The aim here is to identify, among 10 crystals of three elements, a crystal whose minimum direct gap equals 0.41 eV within 0.06 eV. Candidates are calculated one after another with r2SCAN in VASP.

Previous calculations supply the following values of the formation energy for the candidates.

\begin{tabular}{lr}
\hline
candidate & formation energy (eV/atom) \\
\hline
InAlN2 (R3m) & -0.77 \\
AlGeP (P3m1) & -0.43 \\
NaAgBr2 (P3m1) & -1.22 \\
ZrSi3O8 (Cmmm) & -2.27 \\
Mg3BN3 (P4/mmm) & -1.04 \\
Ti3SnO8 (Immm) & -2.97 \\
K5AgTe3 (P-62m) & -0.95 \\
ZnCdO2 (Cmmm) & -1.38 \\
MgCdO2 (R-3m) & -2.09 \\
SiGe3O8 (C2/m) & -2.11 \\
\hline
\end{tabular}

The choice is guided by a trend in earlier results for crystals of three elements: those with a higher formation energy mostly show a smaller minimum direct gap. The first calculation, for Ti3SnO8, gives a minimum direct gap of 2.22 eV. To lower the result, the search moves to a higher formation energy, selecting ZnCdO2 (-1.38 eV/atom). The value obtained is 0.44 eV. This identifies the crystal sought, and the search concludes after two runs.